# Worked example: searching films that contain selenium for a target ionisation energy

Our goal is a crystal with an ionisation energy of 5.676 eV, allowing 0.050 eV either way. There are 12 films that contain selenium to choose from, and each calculation, done with PBEsol in VASP 6.6.1, covers one of them.

Earlier calculations give the band gap for each candidate, as listed here.

| candidate | crystal structure | film | band gap (eV) |
|---|---|---|---|
| CdCu2GeSe4(100) | I-42m | 5.7 Å | 0.79 |
| MgCd3Se3S(11-20) | R3m | 10.6 Å | 1.57 |
| ZnSe(110) | zinc blende | 8.0 Å | 1.90 |
| Cd2SeS(010) | Pmc2_1 | 14.6 Å | 1.05 |
| Zn4SeS3(11-20) | P3m1 | 9.6 Å | 2.33 |
| ZnTl2GeSe4(100) | I-42m | 4.0 Å | 0.86 |
| Mg3ZnSe4(11-20) | R-3m | 9.6 Å | 0.72 |
| BaTiSe3(11-20) | P3m1 | 9.0 Å | 0.80 |
| Zn5TeSe2S2(100) | Imm2 | 6.0 Å | 1.41 |
| LiInSe2(010) | Pna2_1 | 4.2 Å | 2.28 |
| ZnHgTeSe(11-20) | R3m | 4.3 Å | 1.60 |
| Sb4Te3Se3(010) | C2/m | 6.2 Å | 0.00 |

Earlier results for films that contain selenium show that those with a larger band gap mostly have a higher ionisation energy. We use this to guide the choice.

First up is CdCu2GeSe4(100), with a result of 5.248 eV. This is too low, so a crystal with a larger band gap is chosen next: Zn5TeSe2S2(100), with a band gap of 1.41 eV. It gives 5.174 eV. So Zn5TeSe2S2(100) did not behave as the rule of thumb predicts. The band gap does not tell the whole story, but we continue the search. Being below the target, the result points to a larger band gap. For ZnSe(110) (band gap 1.90 eV), the calculation gave 5.699 eV. This crystal fits the target, and the search is done.